**Finding the strain along [010] under uniaxial stress that gives TaMo5N6 (C2/m) the wanted transverse strain**

Goal: find the strain along [010] under uniaxial stress that brings the transverse strain of TaMo5N6 (C2/m) to 0.7 % within 0.1 %, using PET-MAD-S 1.6 calculations in UPET 0.3.1. The settings open to me are -2.4, -1.2, +1.2 and +2.4 %. Nothing in between can be run.

The first run, at -1.2 %, gives 0.4 %.
The value so far is too low. Since a crystal that is stretched in one direction usually shrinks across it, I moved to -2.4 %, which gave 0.7 %.
This is close enough to the target of 0.7 %, and the search ends after two runs.